The question is which biaxial strain in the (0001) plane brings the volume per atom of Co2Ni3Si10 (R-3m) to 13.115 Å³, within 0.020 Å³. Each run uses MACE-MPA-0 in MACE. Available settings for runs: -1.6, -0.8, 0, +0.8 and +1.6 %, and none in between.

The search starts at +0.8 % and gets 13.364 Å³. The value so far is too high. Since stretching a crystal usually gives it more volume, the next run uses 0 %, which gives 13.242 Å³. A linear estimate from the last two runs puts the target near -0.83 %. The closest setting, -0.8 %, yields 13.127 Å³. This is within tolerance of the target, 13.115 Å³, and the search ends after three runs.